**Worked example: the biaxial strain in the (0001) plane at which MoP (WC type) reaches a given in-plane stress**

Worked exercise: using optB88-vdW in SIESTA, determine the biaxial strain in the (0001) plane for which the in-plane stress of MoP (WC type) equals 7.168 GPa to within 0.800 GPa. Runs are available at -2.4, -1.2, +1.2 and +2.4 % only, so the answer must be sought among these settings.

The opening run is made at +1.2 %, and it returns 4.064 GPa.

As the current value is too low and more stretching needs more tensile stress, the search moves to +2.4 %. This gives 7.723 GPa. This meets the target of 7.168 GPa within the tolerance, and the search ends after two runs.